Here is the search for a work function of 4.089 eV, within 0.040 eV, among 13 films that contain lanthanum. Each candidate was calculated in turn with PBE in GPAW 26.7.0.

For each candidate, the mean nearest-neighbour distance is known from previous calculations:

| candidate | crystal structure | film | mean nearest-neighbour distance (Å) |
|---|---|---|---|
| LaCu2Ge2(100) | I4/mmm | 8.5 Å | 2.5892 |
| LaCeAl2Si2(010) | Imm2 | 8.5 Å | 2.6766 |
| LaRhSi3(100) | I4mm | 8.6 Å | 2.5417 |
| LaRuSi3(100) | I4mm | 6.4 Å | 2.5376 |
| LaCo2As2(101) | I4/mmm | 11.4 Å | 2.4447 |
| Sr2LaTaAs4(100) | C2/m | 14.3 Å | 2.8029 |
| LaPt2Si2(100) | P4/nmm | 8.6 Å | 2.5796 |
| LaB12(001) | Fm-3m | 3.8 Å | 1.7367 |
| LaIrGe3(100) | I4mm | 4.5 Å | 2.6291 |
| NaLaGa8(010) | C2/m | 8.9 Å | 2.7593 |
| LaRu2Si2(101) | I4/mmm | 11.7 Å | 2.5352 |
| LaRu2P2(100) | I4/mmm | 8.1 Å | 2.4725 |
| LaAu2Si2(100) | I4/mmm | 4.4 Å | 2.6600 |

Among films that contain lanthanum, a larger mean nearest-neighbour distance has mostly gone with a smaller work function in earlier results. That steered which candidate I picked next.

1. First up was LaCo2As2(101), with a result of 4.424 eV.
2. Since the result was too high, I moved to a crystal with a larger mean nearest-neighbour distance, LaPt2Si2(100) (2.5796 Å), and got 3.995 eV.
3. A straight line through the last two results puts the target at a mean nearest-neighbour distance of about 2.5500 Å. Of the candidates left, LaRhSi3(100) comes nearest (2.5417 Å), and it gave 3.952 eV.
4. With LaRhSi3(100), the value went the wrong way despite the rule of thumb. The mean nearest-neighbour distance evidently isn't the whole story. To bring the value up, I chose LaRu2P2(100), with a smaller mean nearest-neighbour distance of 2.4725 Å, and it gave 4.080 eV.

Since this is within the tolerance, this crystal is the answer, found after four runs.